Calculations with PBE in Quantum ESPRESSO are used to identify which of 11 crystals of space group P3m1 that contain phosphorus has a minimum optical phonon frequency of 86.6 cm⁻¹, to within 2.0 cm⁻¹. They are done one candidate at a time. Earlier calculations give the volume per atom for each candidate, as shown below.

\begin{tabular}{lr}
\hline
candidate & volume per atom (Å³) \\
\hline
Ga3SbP2 & 23.7 \\
In3SbP2 & 29.5 \\
B3SbP2 & 13.9 \\
Al3AsP2 & 21.7 \\
Al2InP3 & 22.6 \\
AlIn2P3 & 24.4 \\
Al3As2P & 22.6 \\
Al2InP2N & 19.0 \\
AlGa2As2P & 22.7 \\
Mg2PI & 25.7 \\
Al3SbP2 & 23.7 \\
\hline
\end{tabular}

Earlier results for crystals of space group P3m1 that contain phosphorus show that those with a larger volume per atom mostly have a lower minimum optical phonon frequency. This guides the choice of the next candidate. The search opens with Ga3SbP2. Its minimum optical phonon frequency is 46.4 cm⁻¹. The result falls short of the target. The next candidate therefore has a smaller volume per atom: Al2InP2N (19.0 Å³), which gives 63.0 cm⁻¹. The value is below the target, which points to a smaller volume per atom. Accordingly, B3SbP2 (volume per atom 13.9 Å³) is calculated and gives 124.7 cm⁻¹. After three runs, the search ends without a match. The results so far, together with the rule that guided the search, place the wanted crystal at a volume per atom between 13.9 Å³ and 19.0 Å³, yet none of the remaining candidates falls within that interval. The closest result was obtained for Al2InP2N, at 63.0 cm⁻¹.